Selection of a crystal by maximum zone-centre phonon frequency without LO shift from crystals that contain tin

We screen 10 crystals that contain tin for a maximum zone-centre phonon frequency without LO shift of 241.8 cm⁻¹, within 20.0 cm⁻¹, calculating one candidate after another with PBE+D3(BJ) in CP2K. The table lists the known mean atomic mass of every candidate.

```
candidate   structure  mean atomic mass (u)
GeSn5N8            Pm                    56
ZnSnO3            R32                    46
GeSn             Pmma                    96
CdCu2SnSe4      I-42m                    84
GeSn2C          P-4m2                    81
SiGeSn2         P-4m2                    85
GeSnO4          I-4m2                    43
Al3Sn          I4/mmm                    50
Ge3Sn            P3m1                    84
InSn        NiAs type                   117
```

Among crystals that contain tin, a higher mean atomic mass has mostly gone with a lower maximum zone-centre phonon frequency without LO shift in earlier results. The search uses this as a guide.

1. First, InSn is calculated: 122.7 cm⁻¹.
2. The result is too low. Next is GeSn, whose mean atomic mass is lower (96 u), giving 224.8 cm⁻¹.

The result meets the target of 241.8 cm⁻¹ within tolerance, and the search ends with this crystal after two runs.